Find the biaxial strain in the (0001) plane for which the minimum direct gap of Ge3Sn3N8 (R-3m) equals 0.946 eV, within 0.010 eV. The calculations use PBEsol and run in GPAW 26.7.0. Calculations are available only at 0, +0.75, +1.5 and +2.25 %.

First, a run at +1.5 %. This gives 0.770 eV. Too low. With one point we cannot tell which way to move. So we try 0 %. The result is 0.951 eV. This value is close enough to the target of 0.946 eV. The search stops here. For exactly 0.946 eV, interpolation between the runs gives about +0.041 %.